**Finding a crystal with a target maximum zone-centre phonon frequency without LO shift among crystals of three elements**

The aim is to find, among 12 crystals of three elements, one with a maximum zone-centre phonon frequency without LO shift of 206.7 cm⁻¹ to within 30.0 cm⁻¹. I compute the maximum zone-centre phonon frequency without LO shift for one candidate at a time using r2SCAN in the unnamed plane-wave code. Earlier calculations give the mean nearest-neighbour distance for each candidate, as summarised below.

\begin{tabular}{lr}
\hline
candidate & mean nearest-neighbour distance (Å) \\
\hline
HfSi7C8 (Pm) & 1.895 \\
TiTaAl6 (P4/mmm) & 2.704 \\
MgCd3S4 (I-42m) & 2.486 \\
In2PN (P3m1) & 2.274 \\
TaCo2Ag (P4/mmm) & 2.602 \\
TaW2N3 (P-62m) & 2.200 \\
TaNbC2 (P4/mmm) & 2.236 \\
TiTaN2 (P-6m2) & 2.160 \\
BeSO4 (I-4) & 1.497 \\
Mo2SbP (P-6m2) & 2.532 \\
FePdPt2 (P4/mmm) & 2.740 \\
Ge3SnO8 (Pmmm) & 1.900 \\
\hline
\end{tabular}

Among crystals of three elements, a larger mean nearest-neighbour distance has mostly gone with a lower maximum zone-centre phonon frequency without LO shift in earlier results, and I rely on this to choose among the candidates.

1. I start with TiTaN2, whose maximum zone-centre phonon frequency without LO shift comes out as 688.9 cm⁻¹.
2. The value lies above the target, so I select FePdPt2, with a larger mean nearest-neighbour distance of 2.740 Å. I find 215.2 cm⁻¹.

This crystal matches the target of 206.7 cm⁻¹ within the tolerance, so it is the one I was looking for. The search took two runs.